This memo tracks a search through 9 crystals of space group P-42m that contain oxygen for a formation energy of -3.215 eV/atom, within 0.100 eV/atom. Each candidate is run separately with MACE-MPA-0 in MACE 0.3.16.

Earlier calculations give the following volume per atom for each candidate.

```
candidate      volume per atom (Å³)
Zn4TeSe2O                    21.259
Au8SO3                       19.477
Zn4TeSeO2                    18.166
BaSr3Sn4O12                  13.967
Hf2TiNbO8                    10.843
NaSr2LaTi4O12                12.038
Zr3HfO8                      11.657
NaInO                        21.767
NaLaTi4Pb2O12                12.189
```

The choice is guided by earlier results for crystals of space group P-42m that contain oxygen, where a larger volume per atom usually came with a higher formation energy.

We start with Zr3HfO8. Its formation energy is -3.537 eV/atom. Below target, so on to NaLaTi4Pb2O12, where the volume per atom is larger (12.189 Å³). It gives -2.808 eV/atom. Since the value is too high, we try NaSr2LaTi4O12, which has a smaller volume per atom of 12.038 Å³. Result: -3.235 eV/atom. That matches the target of -3.215 eV/atom, and the search ends with this crystal.